Finding the right band gap among crystals of four elements

We have 10 crystals of four elements to choose from. We want one with a band gap of 0.89 eV, give or take 0.08 eV. Each candidate is calculated in turn with PBEsol in VASP 6.6.1.

Here is the formation energy of each candidate, as found in earlier calculations.

```
candidate    structure  formation energy (eV/atom)
TiNbAl5Mo       P4/mmm                      −0.275
AlInB3N5            Cm                      −0.743
LaY3Pt4Bi4          Cm                      −1.045
Na3Sc2InS6        C2/m                      −1.473
LiScSeS          P-6m2                      −1.529
CaYGeH           P-6m2                      −0.515
LiFeAsO4          Pnma                      −1.441
NaLaCo4O8        F-43m                      −1.549
Lu3Ga4InO12         R3                      −2.484
Li4MgCdO4         C2/m                      −1.817
```

Earlier results for crystals of four elements link the two properties the opposite way: a higher formation energy mostly comes with a smaller band gap. This holds for crystals of four elements, and we use it to guide the choice. First candidate: CaYGeH. Its band gap is 0.00 eV. That is too low. So next we pick a crystal with a lower formation energy: LaY3Pt4Bi4, at −1.045 eV/atom. It gives 0.00 eV. The result is too low. We move to a lower formation energy and take NaLaCo4O8 (−1.549 eV/atom). It gives 0.91 eV. The search is over after three runs: this crystal is the one we were looking for.